### Screening crystals that contain selenium for a given elastic constant C12

The question is which of 8 crystals that contain selenium has an elastic constant C12 within 1.00 GPa of 25.60 GPa. Calculations with SevenNet-l3i5+D3(BJ) in SevenNet 0.13.0 are made for one candidate after another. Earlier calculations provide the mean nearest-neighbour distance of the candidates. The following table summarises them.

| candidate | mean nearest-neighbour distance (Å) |
|---|---|
| Al2Cd2Se5 (P-3m1) | 2.50 |
| BiSbTe2Se (R3m) | 3.02 |
| ZnHgSeS (R3m) | 2.45 |
| Al4Te2SeS (P3m1) | 2.52 |
| GaCu2BSe4 (I-4) | 2.20 |
| W2Mo2SeS7 (P3m1) | 2.42 |
| AlCu2BSe4 (I-4) | 2.20 |
| GaIn3Se4 (P3m1) | 2.61 |

Earlier results for crystals that contain selenium point to a relation between mean nearest-neighbour distance and elastic constant C12. A larger mean nearest-neighbour distance mostly comes with a lower elastic constant C12. The search is guided by this relation.

AlCu2BSe4 is calculated first. The result is 62.24 GPa.

Since the result is too high, GaIn3Se4 is chosen next for its larger mean nearest-neighbour distance of 2.61 Å. It yields 31.46 GPa.

Since the result lies above the target, a crystal with a larger mean nearest-neighbour distance is taken next: BiSbTe2Se, at 3.02 Å, which gives 25.60 GPa.

The result meets the target of 25.60 GPa within the tolerance. This crystal is the one sought, and the search ends after three runs.